# Finding the biaxial strain in the (0001) plane that gives AlInCO (P3m1) its wanted strain normal to the plane

For AlInCO (P3m1), we search for the biaxial strain in the (0001) plane that brings the strain normal to the plane to −1.058 %, within 0.200 %. Each run uses PBEsol in GPAW. The available runs use -2.4, -1.2, +1.2 and +2.4 %, and nothing lies in between.

At +2.4 %, the first calculation yields −2.220 %. So far the value is too low. We know that a crystal that is stretched in a plane usually gets thinner across it. This points to +1.2 % as the next setting, and it yields −1.031 %. The search ends here, since the result matches −1.058 % within the tolerance. The runs suggest, by interpolation, that exactly −1.058 % lies at about +1.23 %.